This entry looks for a minimum direct gap of 1.2 eV, to within 0.1 eV, among 10 crystals of space group R3, calculating one candidate at a time with optB88-vdW in SIESTA 5.4.2.

From earlier runs, the mean nearest-neighbour distance of each candidate is as follows.

```
candidate,mean nearest-neighbour distance (Å)
Li2TaNbO6,1.94
Ni2P2Se3S3,2.23
LuAlGa2Se6,2.57
Li2NbBiO6,2.05
LuAlGa2S6,2.41
Li2TaVO6,1.87
Mg6Se5S,2.55
Ti2AgSbO6,2.00
Zn2SiSnO6,1.89
LuAlGa2O6,1.97
```

Previous data on crystals of space group R3 link a larger mean nearest-neighbour distance to a smaller minimum direct gap in most cases, and that steers which candidate comes next. A first calculation on LuAlGa2S6 returns 1.0 eV. With the value too low, Ni2P2Se3S3 comes next for its smaller mean nearest-neighbour distance of 2.23 Å, and it gives 0.5 eV. This goes the wrong way, with Ni2P2Se3S3 further from the target than the previous candidate. More than mean nearest-neighbour distance matters here, and the search carries on. With the value too low, Li2NbBiO6 comes next for its smaller mean nearest-neighbour distance of 2.05 Å, and it gives 1.1 eV. Close enough to 1.2 eV. This crystal is the one, found after three runs.